We want the biaxial strain in the (001) plane at which ZrSi2GeO8 (C2/m) has an effective hole mass of 1.537 mₑ. A deviation of up to 0.003 mₑ is acceptable. The calculations use r2SCAN in GPAW 26.7.0. Runs are available only at 0, +0.8, +1.6 and +2.4 %.

At 0 %, the first run yields 1.528 mₑ. The first run used an extreme setting. Its value is too low. Only settings on one side remain. The next run uses +1.6 %. It gives 1.565 mₑ. One result at 0 % and one at +1.6 % enclose the target. The next setting, +0.8 %, lies in between. It yields 1.536 mₑ. That result is close enough to the target of 1.537 mₑ. The search stops here.